Calculations with GFN1-xTB in tblite are used to identify which of 10 crystals that contain germanium reaches a band gap of 2.045 eV, within 0.080 eV, by taking the candidates one at a time. The structures used here were not relaxed with the same method but had been relaxed beforehand with r2SCAN.

For each candidate, the mean atomic mass is known in advance, as shown in the following table.

| candidate | mean atomic mass (u) |
|---|---|
| Si5GeSnC5 (Cm) | 33 |
| SiGe3 (C2/m) | 61 |
| Si7Ge (C2/m) | 34 |
| Si7GeC8 (P3m1) | 23 |
| Si4Ge4SnC (Cm) | 53 |
| Si7Ge (R3m) | 34 |
| Si13Ge (Cm) | 31 |
| Si5Ge2C3 (I-4m2) | 32 |
| Si3Ge4Sn (Cm) | 62 |
| Si4GeC5 (Imm2) | 25 |

In earlier results for crystals that contain germanium, a higher mean atomic mass has mostly been accompanied by a smaller band gap. We use this trend to decide which of the candidates to examine. The first candidate is SiGe3, and its band gap comes out as 0.000 eV. Since the value lies below the target, we turn to a crystal with a lower mean atomic mass, namely Si13Ge with 31 u, and obtain 0.387 eV. That result is too low, so a crystal with a lower mean atomic mass comes next: Si7GeC8, whose mean atomic mass is 23 u. It gives 2.385 eV. Drawing a straight line through the two latest results, we expect the target near a mean atomic mass of 24 u. The closest remaining candidate is Si4GeC5 (25 u), which yields 2.020 eV. This is within the tolerance around the target of 2.045 eV, so the crystal sought has been found.